This search goes through 9 crystals that contain magnesium to find one with a band gap of 3.38 eV within 0.10 eV. The calculations use LDA in VASP, one crystal at a time.

Previous calculations have established the volume per atom of each candidate. These values are collected here.

| candidate | structure | volume per atom (Å³) |
|---|---|---|
| MgZn3S4 | Pm-3m | 15.78 |
| MgHgPd2O4 | C2/m | 12.51 |
| Mg5CdTe6 | C2 | 25.85 |
| MgTiO3 | Pnma | 9.55 |
| MgHfBi2O6 | R3 | 12.88 |
| Lu2MgO4 | I4/mmm | 10.84 |
| Mg5ZnO6 | P-3m1 | 9.08 |
| MgCdSn2O4 | Pm | 15.84 |
| Mg3Cd5O8 | Pm | 14.11 |

The choice of candidates is guided by earlier results for crystals that contain magnesium, in which a larger volume per atom mostly came with a smaller band gap. We start with MgHfBi2O6, which gives 3.02 eV. That is below the target, so we choose Lu2MgO4, whose volume per atom of 10.84 Å³ is smaller. It gives 3.39 eV. This crystal therefore meets the requirement, which completes the search.